The objective was a volume per atom of 11.075 Å³ (tolerance 0.010 Å³) for Si7SnC8 (R3m), adjusted through the strain along [11-20] under uniaxial stress. Runs were done in UPET with PET-OMAD-S. The available runs covered -1, 0, +1 and +2 %, and nothing in between or beyond.

The starting point was 0 %. The result was 11.002 Å³. Because stretching a crystal usually gives it more volume, and because the value so far was too low, the search continued with +1 %. This run gave 11.073 Å³. The tolerance was met, and the search ended here.